### Finding the pressure that gives Fe3Si (Fm-3m) a chosen mean nearest-neighbour distance

The task is to find the pressure that brings the mean nearest-neighbour distance of Fe3Si (Fm-3m) to 2.35 Å, within 0.01 Å. Each run is a PET-OMat-S calculation in UPET. Only the settings 0, 5, 10 and 20 GPa are open to us.

The first run, at 10 GPa, gives 2.38 Å.

So far the value is too high. We know that pressure usually brings the atoms closer together. The search therefore moves to 20 GPa. The result is 2.35 Å.

This falls within the tolerance. No further runs are needed.